The aim is a band gap of 0.360 eV for Al3GaInAs5 (R3m), with a tolerance of 0.005 eV. The required biaxial strain in the (0001) plane is located by a series of PBE calculations in the unnamed code. The settings considered here are restricted to -0.75, 0, +0.75 and +1.5 %.

An initial run is made at 0 % and results in 0.334 eV. The result falls short of the target. A second run, at +1.5 %, is needed to establish the direction, and it gives 0.262 eV.

A straight line through the last two runs reaches the target at about -0.54 %. The nearest available setting, -0.75 %, gives 0.362 eV. This meets the target: at -0.75 %, a value of 0.362 eV is obtained, after three runs in total.